We searched 8 crystals of space group Pna2_1 for a lattice parameter b of 6.4907 Å (within 0.0700 Å). The lattice parameter b of each candidate was computed in turn with PBE+D3(BJ) in SIESTA. For guidance we list the known mean atomic mass of each candidate:

```
candidate  mean atomic mass (u)
ZnSiN2                     30.4
MgSiN2                     20.1
ZnGeN2                     41.5
RbAlO2                     36.1
MgGeN2                     31.2
MgSiP2                     28.6
MgSiSb2                    74.0
MgSiAs2                    50.6
```

We are guided by earlier results for crystals of space group Pna2_1, in which a higher mean atomic mass mostly came with a larger lattice parameter b. For MgSiSb2, the first candidate, we obtain 8.9863 Å. This is too high, so we turn to a crystal with a lower mean atomic mass: RbAlO2, whose mean atomic mass is 36.1 u. It gives 7.9794 Å. The value lies above the target, so we move to MgSiN2, whose lower mean atomic mass of 20.1 u should help. It gives 6.5034 Å. This is within the tolerance of the target value, so this crystal is the one we were looking for, found after three runs.